# Worked exercise: finding the share of Ge replaced by Sn that gives Mg2Ge (antifluorite) a chosen Debye temperature

We want the share of Ge replaced by Sn at which Mg2Ge (antifluorite) has a Debye temperature of 278.56 K. A deviation of up to 6.00 K is acceptable. The calculations use PET-OMAD-S in UPET. The allowed settings are 0, 25, 50, 75 and 100 %, and no others.

At 50 %, the calculation gives 332.30 K.

We are above the target. To find the direction, we make a second run at 100 %. It yields 277.15 K. This is within the tolerance. The search ends here.